Searching among crystals of space group Cmmm that contain platinum for a given lattice parameter b

This section searches 8 crystals of space group Cmmm that contain platinum for a crystal with a lattice parameter b of 11.58 Å, to within 0.10 Å. Each candidate in turn is calculated in VASP with LDA. The table below lists the mean atomic mass of each candidate, which is already known.

| candidate | mean atomic mass (u) |
|---|---|
| MnFeNiPt | 91 |
| Ag3Pt | 130 |
| YNi2Pt3 | 132 |
| Al4Ni3Pt | 60 |
| Ni2Pt | 104 |
| Mn2FePt3 | 125 |
| CoPt3O6 | 74 |
| YNiPt4 | 155 |

In the search that follows, one guide is the trend seen earlier for crystals of space group Cmmm that contain platinum: where the mean atomic mass is higher, the lattice parameter b is mostly smaller. The first candidate is Ni2Pt, whose lattice parameter b comes out at 10.92 Å. The result lies below the target. The next candidate therefore has a lower mean atomic mass, namely MnFeNiPt at 91 u, and gives 10.06 Å. With MnFeNiPt, the result departs from the target rather than approaching it. This shows that the mean atomic mass is not all that matters, and the search continues. With the last value too low, Al4Ni3Pt is taken next, as its mean atomic mass (60 u) is lower. The calculation yields 11.54 Å. Here the target of 11.58 Å is met, and the crystal in question has been found after three runs.